Selecting crystals that contain sulfur by minimum direct gap

The search looks among 9 crystals that contain sulfur for one with a minimum direct gap of 1.714 eV ± 0.060 eV. Candidates are calculated one by one with LDA in GPAW. The structures had been relaxed with PBEsol before these calculations. The mean atomic mass of each candidate is already known and listed below.

| candidate | structure | mean atomic mass (u) |
|---|---|---|
| Zn2Cd3Se2S3 | Cm | 72 |
| Cd5PbS6 | P3m1 | 80 |
| MgCd5SeS5 | P3m1 | 69 |
| TiS2 | I-42d | 37 |
| AlInS3 | P6_3/mmc | 48 |
| GaBSO2 | Ima2 | 29 |
| AlGaIn2S6 | P-6m2 | 52 |
| Hg2Pb2SeS3 | P3m1 | 124 |
| Cd7HgS8 | Cm | 78 |

Among crystals that contain sulfur, a higher mean atomic mass has mostly gone with a smaller minimum direct gap in earlier results, and the search uses this as a guide. The search begins with AlInS3, which gives 1.044 eV. Too low. Next is GaBSO2, whose mean atomic mass is lower at 29 u. Result: 2.097 eV. From a straight line through the last two points, the target lies at a mean atomic mass of about 36 u, so TiS2, the nearest remaining candidate at 37 u, is next and gives 1.695 eV. This crystal fits the requirement within the tolerance, which completes the search after three runs.